### VMoC (P3m1): finding the right biaxial strain in the (11-20) plane for a target density

We want the density of VMoC (P3m1) at 7.430 g/cm³, within 0.008 g/cm³, and need the biaxial strain in the (11-20) plane that gets us there. Method: SevenNet-l3i5, program: SevenNet. The available settings are limited to -1, -0.5, 0, +0.5 and +1 %, and the answer must be sought among these.

We started at 0 % and got 7.391 g/cm³. With the value too low and knowing that stretching a crystal usually lowers its density, we step over to -0.5 %. That run gives 7.429 g/cm³. Close enough to 7.430 g/cm³, so we're done.